The search looks among 11 crystals that contain hafnium for one with a volume per atom of 11.801 Å³, to within 0.300 Å³. Candidates are calculated one after the other with PET-MAD-S 1.6 in UPET. Below, each candidate is listed with its mean atomic mass, which is known beforehand.

| candidate | structure | mean atomic mass (u) |
|---|---|---|
| Zr3HfO8 | I-42m | 48 |
| Hf3TiN4 | Cmmm | 80 |
| Hf2TaNbC4 | P2/m | 85 |
| HfTi2CN2 | I4mm | 52 |
| HfSi | Cmcm | 103 |
| HfTaMoC3 | C2/m | 82 |
| Hf2Pd | I4/mmm | 154 |
| Ca3Hf3Si2C2 | P-4m2 | 74 |
| Ca3ZrHf2N6 | C2/m | 54 |
| Hf2Rh | I4/mcm | 153 |
| HfFeGe | P-62m | 102 |

Earlier results for crystals that contain hafnium show that those with a higher mean atomic mass mostly have a larger volume per atom. This guides the choice of the next candidate.

Starting with Hf3TiN4, the volume per atom comes out at 11.155 Å³. The result is below the target. The next candidate, Hf2TaNbC4, has a higher mean atomic mass of 85 u and gives 11.720 Å³. This crystal is the one that was looked for, so the search ends after two runs.